TiCu (WC type): adjusting strain along [0001] under uniaxial stress to reach a given Fermi velocity

Using GPAW at the PBE level, we searched for the strain along [0001] under uniaxial stress giving TiCu (WC type) a Fermi velocity of 2.50 ×10⁵ m/s, within 0.01 ×10⁵ m/s. We can carry out calculations at -2.4, -1.6, -0.8 and 0 %, and at no other settings.

The run at 0 % comes out at 2.73 ×10⁵ m/s. Starting from an extreme setting gave a value above the target. That leaves only the settings on one side, and -0.8 % comes next, at 2.66 ×10⁵ m/s. Linearly, the target should lie near -2.63 %. The closest setting available is -2.4 %, and it gives 2.50 ×10⁵ m/s. This is close enough to 2.50 ×10⁵ m/s, and the search ends after three runs.